The share of P replaced by As at which the lattice parameter a of AlGa2P3 (I-4m2) equals 4.01 Å, to within 0.01 Å, is found by calculations in the unnamed plane-wave code with r2SCAN. Only the following settings are available for calculation: 0, 33.3, 50, 83.3 and 100 %.

Starting at 0 % gives 3.86 Å. The first run, made at the end of the available range, gave too low a value. This leaves the settings on one side only. Of these, 33.3 % is next, and it yields 3.91 Å. Fitting a straight line to the last two runs gives roughly 100 %. The closest setting is 100 %, where the value is 4.01 Å. The result lies within the tolerance, and the search stops here, after three runs.